## Adjustment of biaxial strain in the (0001) plane for a prescribed band gap of GeSiC2 (P3m1)

At which biaxial strain in the (0001) plane does the band gap of GeSiC2 (P3m1) reach 1.96 eV, within 0.01 eV? This is determined by calculations with r2SCAN in VASP. No settings other than -1, 0, +1 and +2 % were considered in the calculations.

The search is started at 0 %, where 2.01 eV is obtained. This is too high, and the direction cannot be told from one run, so a second run is made at −1 %, giving 1.96 eV. This value lies within the tolerance, so the search was concluded after two runs.